We seek a crystal among 14 crystals that contain zinc with a longitudinal speed of sound of 4.692 km/s, within 0.090 km/s. The longitudinal speed of sound is computed for one candidate at a time. The calculations use MACE-MPA-0 in MACE.

From earlier calculations we have the following volumes per atom.

| candidate | structure | volume per atom (Å³) |
|---|---|---|
| Y3Zn2Ag | P4/mmm | 23.38 |
| Mg3Zn3Al3GaO12 | Cm | 11.03 |
| LiZnP2HO7 | P-1 | 10.76 |
| ZnCdSn4O10 | Amm2 | 14.10 |
| CaZn10Cd | P6/mmm | 17.40 |
| La3ZnO4 | P-43m | 22.85 |
| ZnCdFeNi | Pmm2 | 14.52 |
| CaZnTeSe | P3m1 | 33.23 |
| Th2ZnN3 | Immm | 14.91 |
| ZnGaIn3CdO8 | R3m | 13.23 |
| ZnCu2GeTe4 | Aem2 | 28.39 |
| ZnCoTe2 | P3m1 | 26.75 |
| ZnSiBiSb | I2_12_12_1 | 29.72 |
| ZnIn2SiO6 | P-6m2 | 12.21 |

We limit the rule to crystals that contain zinc. For these, earlier results show that a larger volume per atom mostly means a lower longitudinal speed of sound. The next candidate is chosen accordingly.

First candidate: Mg3Zn3Al3GaO12, with a longitudinal speed of sound of 7.294 km/s. The result lies above the target. So we move to a larger volume per atom. ZnCu2GeTe4, with 28.39 Å³, gives 3.445 km/s. The linear estimate from the last two results is a volume per atom of about 22.77 Å³. The closest remaining candidate is La3ZnO4, with 22.85 Å³. Its result is 4.310 km/s. Too low. The next candidate needs a smaller volume per atom. We take CaZn10Cd, at 17.40 Å³. The result is 3.502 km/s. The value for CaZn10Cd moved further from the target. The tendency with volume per atom does not hold here. The search proceeds. Since the result lies below the target, I pick ZnIn2SiO6, whose volume per atom is smaller at 12.21 Å³. It gives 4.721 km/s. That is the crystal we wanted. The search took five runs.